MACE-MPA-0 calculations in MACE 0.3.16 locate the strain along [110] under uniaxial stress that gives MnNi2Sn (Heusler) a uniaxial stress of −0.9 GPa, within 0.2 GPa. We can run calculations only at -2, -1, +1 and +2 %.

Starting at −2 %, the result is −1.4 GPa. The current result is too low, and more stretching needs more tensile stress. The search therefore tries +1 % next and obtains 1.0 GPa. The straight line through the two latest runs hits the target at about −1.4 %. We take −1 %, the nearest setting, and obtain −0.8 GPa. The result lies within the tolerance, which ends the search after three runs.

The table below gives the full sequence of runs, in the order in which we made them.

```
strain (%)  uniaxial stress (GPa)
−2                           −1.4
1                             1.0
−1                           −0.8
```